I searched 13 crystals of space group P4/mmm for one with a density of states near the Fermi level of 0.24 states/eV per atom, allowing 0.03 states/eV per atom either way. The density of states near the Fermi level of each candidate came from a separate r2SCAN+rVV10 calculation in VASP. The table below lists the mean nearest-neighbour distance for each candidate, as known from earlier calculations.

```
candidate  mean nearest-neighbour distance (Å)
ZrTaSi2                                  2.613
Ba2HfNbO6                                2.224
TiTaSi2                                  2.547
ZnCdO2                                   2.103
GaAlAs2                                  2.630
CoNiSi4                                  2.297
Ta2Cu                                    2.583
TiAl                                     2.810
NbWSi4                                   2.624
HfTiN2                                   2.193
CuIr                                     2.629
SrCuO2                                   2.115
HfTaSi2                                  2.604
```

A helpful pattern from earlier work on crystals of space group P4/mmm is that those with a larger mean nearest-neighbour distance mostly have a higher density of states near the Fermi level. We can use that to decide which candidate to try. I started with TiAl, which gives 0.80 states/eV per atom. The value is too high. Going to a smaller mean nearest-neighbour distance leads to TiTaSi2 at 2.547 Å, which gives 0.54 states/eV per atom. A straight line through the last two results puts the target at a mean nearest-neighbour distance of about 2.244 Å. Of the crystals left, Ba2HfNbO6 comes nearest (2.224 Å), and it gives 0.25 states/eV per atom. That is close enough to 0.24 states/eV per atom, so the search stops with this crystal.